### Search over biaxial strain in the (11-20) plane for a specified mean nearest-neighbour distance of NbMoSiC (R3m)

The question is at which biaxial strain in the (11-20) plane the mean nearest-neighbour distance of NbMoSiC (R3m) reaches 2.1979 Å, within 0.0030 Å. Calculations with PBEsol in VASP 6.6.1 are used to answer it. No settings other than -3.6, -2.4, -1.2 and 0 % could be computed in this series.

The series began at 0 %, with a result of 2.2598 Å. Given that stretching a crystal usually moves its atoms apart, a value that is too high indicates on which side the next setting should lie. Accordingly, -1.2 % was chosen and gave 2.2391 Å.

A linear estimate from the last two results places the target near -3.6 %. The run at -3.6 %, the closest setting available, gave 2.1963 Å. This result falls within the accepted tolerance around the target of 2.1979 Å. No further setting was tested.